Worked example: finding the pressure at which Ir (fcc) reaches a chosen volume per atom

In this exercise we ask at which pressure the volume per atom of Ir (fcc) reaches 14.14 Å³, within 0.03 Å³. We answer it with r2SCAN calculations in the unnamed code. Keep in mind that results can be obtained for 0, 2.1, 9, 15 and 30 GPa only, so those are the settings we can check.

Run one is at 0 GPa and yields 14.20 Å³. So far the result is too high. Here it helps that pressure lowers the volume per atom. Following that, we move to 2.1 GPa, which gives 14.13 Å³. The result falls within the tolerance, so the search is finished after two runs. An interpolation between the runs shows that exactly 14.14 Å³ would come at about 1.80 GPa.